At what pressure does the mean nearest-neighbour distance of NaYS2 (R-3m) reach 2.7565 Å, within 0.0010 Å? Calculations with SCAN in VASP are used to answer this. Calculations are available only at 0, 0.5, 1 and 2 GPa.

The first run, at 1 GPa, gives 2.7686 Å. So far the value is too high. The next setting, 2 GPa, is chosen on the side indicated by the fact that pressure usually brings the atoms closer together, and it gives 2.7559 Å. This run is within the tolerance, and the search concludes after two runs.